Locating a wanted effective electron mass among crystals of space group P3m1

The task is to find, among 15 crystals of space group P3m1, a crystal whose effective electron mass lies within 0.02 mₑ of 0.33 mₑ. Candidates are calculated one after the other with r2SCAN+rVV10 in VASP 6.6.1. For each candidate, the minimum direct gap is already known from earlier calculations and is given below.

| candidate | minimum direct gap (eV) |
|---|---|
| ScAl4GaN6 | 3.39 |
| HfSnSe3S | 1.60 |
| ScGeBi3S7 | 1.16 |
| YGaN2 | 1.42 |
| ScGeBi3Te7 | 1.05 |
| Zr2Sn2SeS7 | 1.38 |
| GeBi3SbS7 | 0.81 |
| SnSeS | 1.74 |
| HfSeS | 1.94 |
| Al3SbAs2 | 1.18 |
| Al2GaP2N | 0.52 |
| GeBi2Sb2Se7 | 0.40 |
| ScGeBi3Se7 | 0.92 |
| PtSnS4 | 1.75 |
| Al2SbAs | 0.75 |

For crystals of space group P3m1, earlier results indicate that the minimum direct gap and the effective electron mass tend to rise together: a larger minimum direct gap mostly means a larger effective electron mass. The choice of candidates follows this. The search starts with Zr2Sn2SeS7, which gives an effective electron mass of 0.61 mₑ. This is above the target, and Al2GaP2N is chosen next for its smaller minimum direct gap of 0.52 eV. It yields 0.22 mₑ. A straight line through the last two results puts the target at a minimum direct gap of about 0.76 eV. Of the candidates left, Al2SbAs comes nearest (0.75 eV), and it gives 0.14 mₑ. Contrary to the rule of thumb, Al2SbAs lies further from the target, which shows that the minimum direct gap alone does not decide the result. The search goes on. With the value too low, a candidate with a larger minimum direct gap follows. Al3SbAs2, whose minimum direct gap is 1.18 eV, gives 0.33 mₑ. With this, the search has found the crystal it was looking for after four runs.